A target volume per atom among crystals that contain manganese

We look among 13 crystals that contain manganese for one whose volume per atom is 11.31 Å³, to within 0.70 Å³. Each candidate is calculated separately with PET-OMat-S in UPET. For each candidate we already have the mean atomic mass:

```
candidate   structure  mean atomic mass (u)
Ti3Mn3InP        Amm2                  56.8
MnB          I4_1/amd                  32.9
MnNiRhGe        F-43m                  72.3
MnCdTe2         P-4m2                 105.6
MnNi3Pt2       P4/mmm                 103.5
Mn2Ir2SiSn     Pmn2_1                 106.9
Mn5Si3       P6_3/mcm                  44.9
K3Mn2Cl7       I4/mmm                  39.6
MnCoNiPd         Pmmm                  69.7
MnSnO3            R-3                  44.3
YMnO3        P6_3/mmc                  38.4
MnFe2CoNi8       P4mm                  57.9
MnFe2CoPd2       P2/m                  73.1
```

The choice is guided by earlier results for crystals that contain manganese, in which a higher mean atomic mass mostly meant a larger volume per atom. The first crystal calculated is MnFe2CoPd2. Result: 13.51 Å³. The result is above the target, so we move to a lower mean atomic mass. MnCoNiPd has 69.7 u and gives 12.52 Å³. Too high, so we go to a lower mean atomic mass: MnFe2CoNi8 (57.9 u), which gives 11.09 Å³. With 11.09 Å³, MnFe2CoNi8 is within the tolerance. Done after three runs.